At which pressure does the density of CuAgCl2 (P-4m2) come to 4.65 g/cm³, within 0.02 g/cm³? To answer this, PBE+D4 calculations are run in CP2K at several settings. Runs are available only at the following settings: 0, 1, 2, 3 and 4 GPa.

The first run, at 0 GPa, gives 4.51 g/cm³. So far the value is too low. It is known that pressure raises the density, and this points to 2 GPa as the next setting. The run there returns 4.76 g/cm³. A linear estimate from the last two results places the target near 1.1 GPa. The next run is therefore at 1 GPa, the closest setting available, and it gives 4.64 g/cm³. With this result inside the tolerance, the workflow stops, having used three runs in total.